This search looks for the strain along [001] under uniaxial stress that brings the density of TiAlIrRu (P4mm) to 11.150 g/cm³ within 0.010 g/cm³, using VASP 6.6.1 with PBEsol. You can choose from -1.5, 0, +1.5 and +3 %. Other settings cannot be run.

Running at 0 % first, we obtain 11.078 g/cm³.

The current result is too low. It is known that stretching a crystal usually lowers its density, so the search continues with -1.5 %. This gives 11.155 g/cm³.

This meets the target within the tolerance. The search took two runs in total.

For exactly 11.150 g/cm³, interpolation between the runs gives a setting of roughly -1.40 %.